Using PBE in VASP, we look for the strain along [0001] under uniaxial stress that brings the density of WN2 (P6_3/mmc) to 12.18 g/cm³, within 0.01 g/cm³. Keep in mind that the settings are fixed in advance. Only -2.4, -1.2, 0, +1.2 and +2.4 % can be used.

We start at 0 %. This gives 12.10 g/cm³. To correct a value that is too low, we use the fact that stretching a crystal usually lowers its density. This leads to −1.2 %, and the run gives 12.17 g/cm³. That is close enough to 12.18 g/cm³, and no further runs are needed.